Which of 9 films that contain aluminium has an ionisation energy of 5.906 eV, within 0.060 eV, was determined by calculating the ionisation energy of the candidates one by one with LDA in Quantum ESPRESSO. The crystal structures had been relaxed beforehand with PBE. For each candidate, the band gap obtained in earlier calculations is summarized in the table below.

```
candidate         crystal structure                     film  band gap (eV)
Al2BN3(100)                  Cmc2_1                    4.5 Å          1.757
GaAlP2(11-20)                  P3m1                    9.7 Å          1.544
Al5In2N7(0001)                    –  15 Å, In at the surface          0.380
ScAl2InO6(010)               P2_1/c                   10.3 Å          1.641
Al2O3(0001)                    R-3c                    4.4 Å          3.345
AlAs(10-10)                wurtzite                   14.0 Å          1.402
AlInAsP(11-20)                 P3m1                   10.3 Å          1.060
AlGaInAs3(11-20)               P3m1                   10.4 Å          0.836
TaAlO4(110)                    C2/m                   10.9 Å          3.692
```

For films that contain aluminium, earlier results indicate that the ionisation energy is mostly higher when the band gap is larger. This relation was applied in selecting the candidates.

The first candidate was AlGaInAs3(11-20), for which an ionisation energy of 5.235 eV was obtained. The value being below the target, the next candidate was AlAs(10-10), which has a larger band gap (1.402 eV). It gave 5.511 eV. A crystal with a larger band gap was required, since the result was too low. For Al2BN3(100), with 1.757 eV, the calculation yielded 4.832 eV. With Al2BN3(100), the result departed from the target despite the rule of thumb, so the band gap is evidently not decisive on its own. The search was then continued. Since the value fell short of the target, Al2O3(0001), with a larger band gap of 3.345 eV, was calculated next, yielding 5.927 eV. This crystal matches the target of 5.906 eV within the tolerance and was accordingly taken as the result of the search.